Which of 10 crystals of three elements has a minimum direct gap of 1.073 eV, within 0.050 eV? Candidates are calculated one by one with PW91 in PySCF. The crystal structures were relaxed beforehand with PBEsol. For all candidates, the mean atomic mass is available beforehand:

\begin{tabular}{lr}
\hline
candidate & mean atomic mass (u) \\
\hline
Al2GaN3 (P3m1) & 27.6 \\
PbTiO3 (Amm2) & 60.6 \\
SrTiO3 (Amm2) & 36.7 \\
SnPbO3 (P4mm) & 74.8 \\
ZrNiSn (half-Heusler) & 89.5 \\
TiNiSn (half-Heusler) & 75.1 \\
GaBiS3 (R3c) & 75.0 \\
Al3AsP2 (Imm2) & 36.3 \\
AlGa3P4 (Pmm2) & 45.0 \\
HfNiSn (half-Heusler) & 118.6 \\
\hline
\end{tabular}

The choice rests on earlier results for crystals of three elements. There, the minimum direct gap is mostly smaller where the mean atomic mass is higher.

The first candidate is AlGa3P4. Its minimum direct gap comes out as 1.671 eV. To bring the value down, the next candidate has a higher mean atomic mass: SnPbO3 (74.8 u). It returns 1.939 eV. The result for SnPbO3 moved away from the target, against the rule of thumb. Mean atomic mass is not all that counts. To bring the value down, the next candidate has a higher mean atomic mass: HfNiSn (118.6 u). It returns 1.089 eV. This is the crystal that was looked for.